The aim is to find, among 8 crystals of space group Cmcm, one with a maximum atomic spin moment of 4.2 μB to within 0.1 μB. Each candidate was calculated in turn with LDA in CP2K 2026.2. Previous calculations provide the mean nearest-neighbour distance for every candidate, listed below.

```
candidate  mean nearest-neighbour distance (Å)
CrNiO4                                  1.6904
CrHSe2                                  2.1072
VCrO4                                   1.7384
MnHSe2                                  2.1027
CrAsO4                                  1.7360
CrPO4                                   1.5968
VCdO3                                   1.8432
MnTe                                    2.7645
```

Earlier results for crystals of space group Cmcm suggest that the maximum atomic spin moment is mostly larger where the mean nearest-neighbour distance is larger, and the search uses this as a guide.

We began with CrPO4, which gives 3.0 μB. Too low. A larger mean nearest-neighbour distance should help, so MnHSe2 (2.1027 Å) comes next, giving 3.7 μB. That is too low, so next is a crystal with a larger mean nearest-neighbour distance: CrHSe2, at 2.1072 Å. It gives 3.2 μB. CrHSe2 does not follow the rule of thumb: its result lies further from the target, so the mean nearest-neighbour distance alone is not enough. We continued. Since the value falls short, we chose MnTe, with a larger mean nearest-neighbour distance of 2.7645 Å, and obtained 4.2 μB. That identifies the crystal sought, and no further candidates are needed.